The search covers 8 crystals of space group R3m that contain nitrogen, and ends when a candidate with an effective electron mass of 0.38 mₑ, within 0.02 mₑ, is found. Each GLLB-SC calculation is done in GPAW. All structures used here had previously been relaxed with PBEsol.

Each candidate's minimum direct gap is already known from earlier work and is given in the table below.

| candidate | minimum direct gap (eV) |
|---|---|
| GaAlN2 | 4.351 |
| AgCNO | 3.736 |
| HfSiGe4N8 | 3.136 |
| LiCNO | 8.188 |
| Ge2SnN4 | 1.980 |
| SrPbNF | 3.157 |
| SiGe4SnN8 | 3.213 |
| AlBN2 | 6.221 |

Earlier results for crystals of space group R3m that contain nitrogen show that those with a larger minimum direct gap mostly have a larger effective electron mass, which guides the choice of candidate.

The first candidate is SiGe4SnN8, with an effective electron mass of 0.21 mₑ.

Since this lies below the target, the next candidate is GaAlN2, with a larger minimum direct gap of 4.351 eV. It gives 0.24 mₑ.

The value is below the target. The next candidate has a larger minimum direct gap: AlBN2, at 6.221 eV, which gives 0.45 mₑ.

The search ended without a match. Going by the results so far and the rule that guided the search, the wanted crystal should have a minimum direct gap between 4.351 eV and 6.221 eV, but none of the untried candidates falls within that range. The closest result was that of AlBN2, at 0.45 mₑ.